## Which share of Os replaced by Ni gives AlOs (CsCl type) the wanted density

I want to know at which share of Os replaced by Ni the density of AlOs (CsCl type) reaches 7.871 g/cm³, within 0.400 g/cm³. I answer this with PET-OMAD-S calculations in UPET 0.3.1. The available runs cover 0, 25, 50, 75 and 100 % and nothing in between.

Starting at 0 %, I obtain 13.463 g/cm³. My first run used a setting at one end of the available range, and the value came out too high. That left only the settings on one side. I ran 50 % next, and it gave 9.944 g/cm³. A straight line through the last two runs reaches the target at about 79 %. The nearest setting available is 75 %, which gives 8.040 g/cm³. That is within the tolerance, so I ended the search here after three runs.

For reference, here are all the runs from this entry, in the order they were made.

\begin{tabular}{lr}
\hline
share replaced (\%) & density (g/cm³) \\
\hline
0 & 13.463 \\
50 & 9.944 \\
75 & 8.040 \\
\hline
\end{tabular}